This search goes through 11 films that contain indium to find one with a surface energy of 0.539 J/m² within 0.060 J/m². Candidates are calculated one by one using r2SCAN+D3(BJ)-ATM in the unnamed plane-wave code. Earlier calculations give the mean nearest-neighbour distance for each of the candidates, as listed below.

```
candidate         crystal structure    film  mean nearest-neighbour distance (Å)
ScIn2Cu3O6(010)                C2/m   4.9 Å                                 1.87
YScInN3(010)                   Imm2   9.5 Å                                 2.27
InN(10-10)                 wurtzite   6.1 Å                                 2.07
Al2GaInN4(100)                  I-4   6.8 Å                                 1.86
Ga2InAs3(100)                  Imm2   6.1 Å                                 2.47
AlGa4InN6(010)                   Cm  14.7 Å                                 1.91
Al3InBAs5(11-20)                R3m   7.9 Å                                 2.34
In4CdSb4S(11-20)                R3m   6.8 Å                                 2.72
AlGaInP3(11-20)                P3m1   7.9 Å                                 2.36
AlInSbAs(11-20)                P3m1  19.7 Å                                 2.54
GaInF6(11-20)                   R-3   5.2 Å                                 1.86
```

We can use a trend from earlier results here. For films that contain indium, those with a larger mean nearest-neighbour distance mostly have a lower surface energy. For GaInF6(11-20), the first crystal we try, the result is 0.903 J/m². Too high. We pick InN(10-10), whose mean nearest-neighbour distance is larger at 2.07 Å, and obtain 1.490 J/m². The result for InN(10-10) breaks the rule of thumb, a reminder that the mean nearest-neighbour distance is not the only factor. The search continues. Since the result is too high, the next candidate should have a larger mean nearest-neighbour distance. We take Ga2InAs3(100) (2.47 Å) and get 0.794 J/m². A linear estimate from the last two results points to a mean nearest-neighbour distance of roughly 2.62 Å. The closest candidate left is AlInSbAs(11-20), at 2.54 Å, which gives 0.631 J/m². Since the result is too high, the next candidate should have a larger mean nearest-neighbour distance. We take In4CdSb4S(11-20) (2.72 Å) and get 0.508 J/m². We found it: In4CdSb4S(11-20) comes out at 0.508 J/m², within tolerance, after five runs.